Which of 13 single layers has an electron affinity of 2.04 eV, within 0.09 eV? We calculate the electron affinity with r2SCAN+D4 in the unnamed code, one candidate after another.

For each candidate, the band gap is already known from earlier calculations:

| candidate | band gap (eV) |
|---|---|
| AlN | 3.469 |
| AlIn5TeSe3S2 | 1.920 |
| Sb2Te3 | 0.933 |
| GaSe | 2.573 |
| Bi2Te3 | 1.154 |
| MgCdI4 | 2.805 |
| InS | 2.369 |
| Cu2SO4 | 2.414 |
| BN | 5.230 |
| Bi5SbTe9 | 1.133 |
| AlCl3 | 6.313 |
| GaN | 2.767 |
| CdCl2 | 4.702 |

The choice follows a trend from earlier results for single layers: where the band gap is larger, the electron affinity is mostly smaller.

1. Our first calculation, for MgCdI4, gives an electron affinity of 3.84 eV.
2. This is too high, so we turn to a crystal with a larger band gap: AlCl3, with 6.313 eV, which gives 1.98 eV.

The result matches the target within the tolerance, which identifies this crystal as the one sought.